Search for a target minimum optical phonon frequency among crystals of space group R3m

Which of 15 crystals of space group R3m has a minimum optical phonon frequency of 80.1 cm⁻¹, within 3.0 cm⁻¹? To answer this, the minimum optical phonon frequency is calculated for one candidate at a time with PET-OMat-S in UPET. Each candidate's bulk modulus, from earlier calculations, appears in the table below.

| candidate | bulk modulus (GPa) |
|---|---|
| Al5Sb4As | 51 |
| InBSbN | 83 |
| ZrHfAl4C5 | 184 |
| Ga5SbAs3P | 57 |
| Al5AsP4 | 79 |
| TaNbSiC | 186 |
| CrCdTe2 | 38 |
| Cd2TeS | 41 |
| Al5SbAs3P | 64 |
| B5SbAs3P | 124 |
| CoNiPdWSi8 | 149 |
| SrTiNi2Sb2 | 71 |
| GaAlSb2 | 48 |
| Si3Ge7 | 65 |
| AlIn3BiAs3 | 44 |

Among crystals of space group R3m, a higher bulk modulus has mostly gone with a higher minimum optical phonon frequency in earlier results. The choice of candidate follows this.

As a starting point, Si3Ge7 is calculated, giving a minimum optical phonon frequency of 49.0 cm⁻¹. Too low a result leads to B5SbAs3P, a candidate with a higher bulk modulus (124 GPa). The calculation gives 82.5 cm⁻¹. This crystal is therefore the one sought, and the search ends.